At which share of Hf replaced by Zr does the longitudinal speed of sound of Hf3Si3N8 (R3) come to 6.72 km/s, within 0.07 km/s? We answer this with PBEsol calculations in the unnamed plane-wave code. Calculations can be run at 0, 33.3, 66.7 and 100 % and at no other settings.

Starting at 33.3 % gives 6.22 km/s.

The value is too low. With one run the direction is unknown, so we try 66.7 %, which gives 6.70 km/s. The result meets the target of 6.72 km/s within tolerance, and the search is complete.